For LaCl3 (P6_3/m), the pressure is varied until the change in volume per atom comes to -15.34 % within 0.50 %. Method: PBEsol, program: VASP 6.6.1. Only the settings 2, 4, 6 and 8 GPa are available for calculation.

A first run at 4 GPa gives -8.83 %. Result too high. A second setting, 8 GPa, is tested to fix the direction. It gives -15.05 %. The result lies within the tolerance of the target, so the search was ended after two runs.